At which biaxial strain in the (0001) plane does the density of GaInSb2 (P3m1) come to 5.38 g/cm³, within 0.02 g/cm³? This was determined from PBE+D3 calculations in VASP. Only the settings -2, -1, 0, +1 and +2 % are accessible in the present set of runs.

A first calculation at 0 % results in 5.48 g/cm³.

At this stage the result was too high. It is known that stretching a crystal usually lowers its density, so +1 % was chosen next, giving 5.39 g/cm³. Since this result is within the tolerance, no further runs were needed. In total, the search took two runs.